At what biaxial strain in the (001) plane does the mean nearest-neighbour distance of ZrHfO4 (Pmmn) come to 2.0760 Å, within a tolerance of 0.0020 Å? This is settled by calculations at the PBEsol level in VASP 6.6.1. Calculations are, however, available only at -2, -1, 0, +1 and +2 %, so the answer must be drawn from these settings alone.

We begin at 0 %, which gives 2.0670 Å. It is known that stretching a crystal usually moves its atoms apart. As the result obtained so far is too low, the search moves accordingly to +1 %, where the value is 2.0764 Å. This agrees with the target of 2.0760 Å to within the tolerance, and the search ends after two runs.